**Search for a target bulk modulus among crystals that contain tin**

Calculations with PBE in SIESTA, carried out for one candidate at a time, are used to find which of 12 crystals that contain tin has a bulk modulus of 52 GPa within 5 GPa.

From earlier calculations, the candidates have the following values of volume per atom.

| candidate | structure | volume per atom (Å³) |
|---|---|---|
| Sc3SnC | Pm-3m | 18.702 |
| Si4SnC5 | I-4m2 | 11.696 |
| Sr2HfSnO6 | C2/m | 13.996 |
| MgAuSn | half-Heusler | 23.119 |
| Mg4SiSnO8 | F-43m | 10.917 |
| Li2MgSn | P4/mmm | 19.535 |
| La2MgAu2Sn | P3m1 | 26.724 |
| TiSnSe4 | Imma | 26.356 |
| Cd2SnO4 | Imma | 14.852 |
| Si2Sn | P-3m1 | 25.595 |
| Si3Sn | P3m1 | 24.243 |
| Cd2SnO4 | spinel | 14.675 |

For crystals that contain tin, previous results show a lower bulk modulus in most cases where the volume per atom is larger. This relation directs the search.

The first candidate is MgAuSn, with a bulk modulus of 68 GPa.

This is too high, so a crystal with a larger volume per atom is taken next: Si2Sn, whose volume per atom is 25.595 Å³. It gives 64 GPa.

As the result exceeds the target, the next candidate has a larger volume per atom. This is La2MgAu2Sn, at 26.724 Å³, which gives 55 GPa.

This crystal is therefore the one sought, and the search ends.